Calculations with r2SCAN, run in VASP, were set up to find the biaxial strain in the (001) plane at which the volume per atom of W2Si3C5 (I-4m2) reached 11.410 Å³, give or take 0.020 Å³. Only a fixed set of settings was available for the simulations: -3, -2, -1 and 0 %.

Starting at −1 %, the calculation returned 11.293 Å³. The value so far was too low. Since stretching a crystal usually gives it more volume, the next run used 0 %, which gave 11.424 Å³. This matched 11.410 Å³ closely enough, and the search was complete. Interpolated from the runs, the setting for exactly 11.410 Å³ came out at about −0.11 %.